For NbN (WC type), the work function should reach 3.813 eV, within 0.020 eV. The thickness of a film with (11-20) faces needed is found with r2SCAN in VASP 6.6.1. All structures had first been relaxed, using PBEsol. The choice is limited to 4.4, 5.9, 7.3 and 8.8 Å, since runs are possible only there.

At 8.8 Å, the first run gives 4.150 eV.

At the first setting, which lies at one end of those available, the value is too high. It follows that the next candidate is 7.3 Å. This run gives 4.139 eV.

Continuing in the same direction, a run at 4.4 Å gives 3.821 eV.

That lies close enough to the target of 3.813 eV, and the search stops here.